Searching among crystals that contain oxygen for a given minimum direct gap

Our search covers 8 crystals that contain oxygen. The target is a minimum direct gap of 2.02 eV with a tolerance of 0.10 eV. Each step is one calculation with PBE in VASP 6.6.1.

Before we begin, it helps to see what is known. Earlier calculations give the following formation energies for the candidates.

| candidate | formation energy (eV/atom) |
|---|---|
| ZrO2 (Pbcn) | -3.43 |
| CaZrO3 (cubic perovskite) | -3.15 |
| HfTiO4 (Pmmm) | -3.25 |
| ZnAlTlO4 (R3m) | -1.67 |
| Ca2SeSO6 (Pmn2_1) | -2.00 |
| BaSrMgTeO6 (F-43m) | -2.28 |
| Y2ZnO4 (R3m) | -2.85 |
| AlBiO3 (R32) | -1.88 |

A trend from earlier results guides the choice. Among crystals that contain oxygen, those whose formation energy is higher mostly have a minimum direct gap that is smaller.

First in line is ZnAlTlO4. The calculated minimum direct gap is 0.88 eV. The result falls short of the target. So we look for a lower formation energy and take BaSrMgTeO6, with -2.28 eV/atom. Its result is 1.96 eV. That is close enough to 2.02 eV, and the search ends with this crystal.